Searching crystals of space group P4/mmm that contain palladium for a given bulk modulus

The task is to find, among 11 crystals of space group P4/mmm that contain palladium, one whose bulk modulus is 191.5 GPa within 5.0 GPa. The bulk modulus comes from PET-OMat-S calculations in UPET, run for one candidate at a time. The formation energy of each candidate is already known from earlier calculations:

```
candidate  formation energy (eV/atom)
In4AuPd                        -0.344
NiPd2Sn                        -0.367
Hg2Pd                          -0.136
PdPtSi2                        -0.251
InFePd6                        -0.274
Ti6PdPt                        -0.393
Y2CdPdSn4                      -0.557
PdRuSi4                        -0.290
Ni3Pd                           0.031
MnNi6Pd                        -0.037
Fe5Pd3Rh2                      -0.041
```

The choice follows a trend seen in earlier results for crystals of space group P4/mmm that contain palladium: those with a higher formation energy mostly have a higher bulk modulus as well. For Ti6PdPt, the first candidate, the result is 126.2 GPa. The last result lies below the target. Going to a higher formation energy, the choice is Hg2Pd with -0.136 eV/atom, giving 62.1 GPa. This run on Hg2Pd did not follow the expected trend, so the formation energy is not the only thing that counts. The search continues. Since the value falls short, a candidate with a higher formation energy comes next. That is Ni3Pd (0.031 eV/atom), which gives 191.5 GPa. That is within the tolerance, so this crystal is the one being looked for.